Target: volume per atom of 11.99 Å³ for SrTiO3 (cubic perovskite), within 0.02 Å³. Setting to vary: pressure. Calculations with r2SCAN in the unnamed code. We can compute at -2, -1, 0, 0.3, 0.7, 1.5, 3, 5, 7.5 and 10 GPa and at no other settings.

First run at 7.5 GPa: 11.50 Å³. Value too low at this point. Pressure lowers the volume per atom, so we try 5 GPa next. The run gives 11.63 Å³. By a straight line through the last two points, the target lies at about -1.92 GPa. The run at -2 GPa, the closest setting available, gives 12.06 Å³. From a straight line through the last two results: about -0.86 GPa. Nearest setting, -1 GPa, gives 11.99 Å³. That is within the tolerance. We stop here.